# Screening crystals that contain aluminium for a target band gap

Which of 9 crystals that contain aluminium has a band gap of 1.28 eV, within 0.07 eV? The candidates were calculated one at a time with PBE in Quantum ESPRESSO to answer this. Previous calculations supply the formation energy for all candidates, listed in the table that follows.

```
candidate           formation energy (eV/atom)
AlGaBiP (Ima2)                         −0.1183
Al5Co (R-3c)                           −0.0723
Al8AsP7 (R3m)                          −0.6145
YSc6AlN8 (Pmm2)                        −1.7413
TiAl (Pmm2)                            −0.2342
Lu4AlGa3O12 (R3)                       −2.7866
Ti4Al7Pt (Pmmm)                        −0.5295
RbHf2AlS6 (P4/mmm)                     −1.2035
AlAuS2 (P6_3/mmc)                      −0.7275
```

The choice of candidates was guided by a trend seen earlier for crystals that contain aluminium: where the formation energy is higher, the band gap is mostly smaller.

The search begins with Lu4AlGa3O12, which gives a band gap of 3.28 eV. The value is too high, which points to a crystal with a higher formation energy, and AlAuS2, whose formation energy is −0.7275 eV/atom, yields 1.66 eV. A straight line through the last two results puts the target at a formation energy of about −0.2445 eV/atom. Of the candidates left, TiAl comes nearest, at −0.2342 eV/atom, and it gives 0.00 eV. A linear estimate based on the last two results suggests a formation energy of about −0.6146 eV/atom. The nearest remaining candidate is Al8AsP7, at −0.6145 eV/atom, with a result of 1.28 eV. This is the crystal that was sought, and the search ends here.